The search covers 8 films with (10-10) faces that contain nitrogen and stops at one whose ionisation energy is 6.464 eV, within 0.060 eV. Calculations use PBEsol in VASP, one candidate per run. Before these calculations, all structures had been relaxed with PBE.

Values of the band gap, known from earlier calculations, are available for every candidate:

```
candidate        crystal structure    film  band gap (eV)
InN(10-10)                wurtzite  15.5 Å          0.156
Sc2AlN3(10-10)               P-3m1   5.4 Å          1.788
ScAl2N3(10-10)               P-3m1   9.1 Å          1.395
BN(10-10)                 wurtzite  19.9 Å          3.718
AlN(10-10)                wurtzite   5.4 Å          2.515
GaN(10-10)                wurtzite   5.6 Å          1.785
B6As2PN3(10-10)               P31m  13.4 Å          0.248
Sc2GaN3(10-10)               P-3m1   5.5 Å          1.974
```

Among films with (10-10) faces that contain nitrogen, a larger band gap mostly goes with a higher ionisation energy, according to earlier results. This guides the choice of candidates. For GaN(10-10), the first candidate, the result is 5.793 eV. To raise the result, the search moves to a larger band gap, choosing AlN(10-10) (2.515 eV). Its result is 5.722 eV. Against expectation, AlN(10-10) moves the result away from the target. Since band gap does not account for everything, the search proceeds. To raise the result, the search moves to a larger band gap, choosing BN(10-10) (3.718 eV). Its result is 6.441 eV. This crystal meets the target of 6.464 eV, found after three runs.